At what strain along [110] under uniaxial stress does GaCo (CsCl type) reach a Fermi velocity of 3.091 ×10⁵ m/s, within 0.030 ×10⁵ m/s? I worked it out with AM05 calculations in SIESTA. My runs are limited to -3.6, -2.4, -1.2 and 0 %, with nothing in between.

My first run was at 0 %, which gives 2.753 ×10⁵ m/s.

A run at one limit of the range gave a value that is too low. The search can only move inward from there. Next comes -2.4 %, with a result of 3.075 ×10⁵ m/s. That falls inside the tolerance, and the search took two runs in total.